Using PBE in VASP, we calculate the mean nearest-neighbour distance of candidates from a set of 8 crystals that contain nickel, one at a time, until one lies within 0.0100 Å of 2.7520 Å. Each candidate comes with a known mean atomic mass, listed below.

```
candidate	structure	mean atomic mass (u)
Ni8Si3Ge	Pm	52.2
NiAuSi2	Pmn2_1	78.0
LaNi3Sn2	P6/mmm	92.1
MnFeCoNi	Amm2	57.1
MnFe4Ni3Pd2	P4mm	66.7
NiPtRu6Si4	Pm	81.0
NiOs3Sb3As5	Pm	114.1
ErNiSb	half-Heusler	115.9
```

Among crystals that contain nickel, a higher mean atomic mass mostly goes with a larger mean nearest-neighbour distance, according to earlier results. That helps us decide which candidate to try. Our first candidate, MnFe4Ni3Pd2, gives a mean nearest-neighbour distance of 2.5594 Å. Since the result is too low, the next candidate should have a higher mean atomic mass. We take LaNi3Sn2 (92.1 u) and get 2.7146 Å. We are below the target. The next crystal, NiOs3Sb3As5, has a higher mean atomic mass (114.1 u) and gives 2.5138 Å. The result for NiOs3Sb3As5 breaks the rule of thumb, a reminder that the mean atomic mass is not the only factor. The search continues. To bring the result up, we choose ErNiSb, whose mean atomic mass of 115.9 u is higher. Its result is 2.7552 Å. ErNiSb, with 2.7552 Å, meets the target of 2.7520 Å. That took four runs.